This search looks for the biaxial strain in the (100) plane at which HfTi5C3N3 (Cm) has a volume per atom of 10.11 Å³, within 0.02 Å³. Each run uses GFN1-xTB in tblite 0.8.0. Runs are available only at 0, +1.2, +2.4 and +3.6 %.

The first setting is +3.6 %. It gives 10.28 Å³. So far the result is too high. Because stretching a crystal usually gives it more volume, the search moved to +2.4 %. That run gave 10.12 Å³. This value lies close enough to the target of 10.11 Å³. The search is complete.